### Search over the biaxial strain in the (0001) plane for a target mean nearest-neighbour distance of Sb2Te3 (R-3m)

The aim is a mean nearest-neighbour distance of 3.027 Å for Sb2Te3 (R-3m), within 0.001 Å. The biaxial strain in the (0001) plane required is searched for with r2SCAN+rVV10 in VASP. Calculations are available for -1.5, -1, -0.5 and 0 % only.

At -0.5 %, the first run yields 3.032 Å.

So far the value is too high. -1 % is tried next, since stretching a crystal usually moves its atoms apart. It gives 3.027 Å.

This result lies within the tolerance, so no further runs are made.